This search targets a volume per atom of 21.45 Å³ (within 0.20 Å³) for NaSc2AgTe4 (P4/mmm) by varying the share of Te replaced by Se. All runs use PBEsol in GPAW 26.7.0. The settings available to me were 0, 25, 50, 75 and 100 %, and I have no results in between.

My first run, at 75 %, gives 21.91 Å³. Since the result is too high and one run does not indicate the direction, I add a run at 25 %, which gives 24.32 Å³. Since the last step went the wrong way, I run at 100 % on the other side and find 20.67 Å³. No setting met the target. The target of 21.45 Å³ lies between the results for 75 % and 100 %, which are neighbouring settings, but neither result is within the tolerance. The closest is 75 %, with 21.91 Å³. A linear interpolation between the two suggests the target would be reached at about 84 %.